# Biaxial strain in the (0001) plane and the elastic constant C44 of ScInN2 (R3m)

Calculations with PBEsol in Quantum ESPRESSO 7.5 were used to find at which biaxial strain in the (0001) plane the elastic constant C44 of ScInN2 (R3m) came to 30 GPa, within 1 GPa. No runs were possible at settings other than -1.6, -0.8, 0, +0.8 and +1.6 %.

The search began at +1.6 %, which gave 39 GPa. Because the first run had already used an extreme setting and its value was too high, the search could only move in one direction. The next run used +0.8 %, which gave 37 GPa. A straight line through the last two runs reached the target at about −2.00 %. The nearest available setting was −1.6 %, which gave 30 GPa. That value was close enough to 30 GPa, and the search stopped there, having taken three runs.